Using PBEsol in VASP 6.6.1, we searched for the share of Ga replaced by In at which the density of AlGa4AsP4 (Cm) came to 4.065 g/cm³, within 0.030 g/cm³. The only settings at which runs could be carried out were 0, 25, 50, 75 and 100 %.

The search began at 75 %, with a result of 4.488 g/cm³. The value was above the target. Since one run could not show the direction, a second run was made at 50 %, which gave 4.373 g/cm³. Since the last step moved toward the target without reaching it, the next run was made further on, at 25 %, and gave 4.226 g/cm³. The last step had gone in the right direction but not far enough, so the next run was at 0 %, further on. This gave 4.060 g/cm³. This result was close enough to the target of 4.065 g/cm³, and the search was stopped after four runs.